This search looks for a crystal with a minimum direct gap of 1.77 eV, within 0.10 eV, among 13 crystals that contain aluminium. Each candidate in turn gets a PBE calculation in GPAW.

The mean atomic mass of each candidate is already known and appears in the table below.

```
candidate          mean atomic mass (u)
LuAl2GaS6 (R3)                       49
CsAlTeSe (Fmmm)                      92
Al2BSbAs2 (I-4m2)                    56
Al2GaN3 (I4/mmm)                     28
Al3In2Sb5 (R3m)                      92
Al4As3P (P3m1)                       45
Al3GaB2N6 (P3m1)                     21
Mg4NbAlO8 (I-4)                      25
AlTlH4 (I-4m2)                       39
VAlO4 (I-4m2)                        24
AlInAs2 (P3m1)                       73
Al5AgS8 (F-43m)                      36
AlI3O9 (P6_3)                        42
```

The choice follows a trend in earlier results for crystals that contain aluminium: where the mean atomic mass is higher, the minimum direct gap is mostly smaller.

We start with Al3In2Sb5, which gives 0.39 eV. This is too low, so the next candidate has a lower mean atomic mass: AlInAs2, at 73 u. It gives 0.39 eV. The result lies below the target. We move to a lower mean atomic mass and take Al4As3P (45 u), which yields 1.72 eV. That identifies the crystal in question, which ends the search after three runs.